The task: find, among 11 crystals that contain lead, a crystal whose band gap comes within 0.080 eV of 2.468 eV. Quantum ESPRESSO 7.5 computes one candidate after the other with BLYP. We take the structures as relaxed with PBE and do not relax them again.

The search can draw on the mean atomic mass, known for all candidates and listed below.

| candidate | mean atomic mass (u) |
|---|---|
| TiSnPb2O6 (P4mm) | 67.70 |
| TiSnPb2O6 (Pmm2) | 67.70 |
| WSi2PbO8 (Pm) | 47.93 |
| Pb4Se3S (Pm-3m) | 137.22 |
| HfTiPb2O6 (Pmm2) | 73.68 |
| Pb4TeSeS2 (R3m) | 137.44 |
| Pb2TeSe (P4/mmm) | 155.24 |
| ZrTiPb2O6 (Pmm2) | 64.95 |
| HfTiPb2O6 (P4mm) | 73.68 |
| ZrTiPb2O6 (P4mm) | 64.95 |
| Cd2PbF6 (I4/mmm) | 60.67 |

Earlier results for crystals that contain lead show that those with a higher mean atomic mass mostly have a smaller band gap. This trend guides the choice of candidates.

We begin with Pb4TeSeS2, which gives 0.655 eV.

That is too low, so we pick a crystal with a lower mean atomic mass: Cd2PbF6, with 60.67 u. It gives 2.644 eV.

Too high. We turn to TiSnPb2O6 (P4mm), whose mean atomic mass is higher at 67.70 u, and obtain 1.191 eV.

Too low. We turn to ZrTiPb2O6 (Pmm2), whose mean atomic mass is lower at 64.95 u, and obtain 2.459 eV.

With that, the search finds its crystal and ends.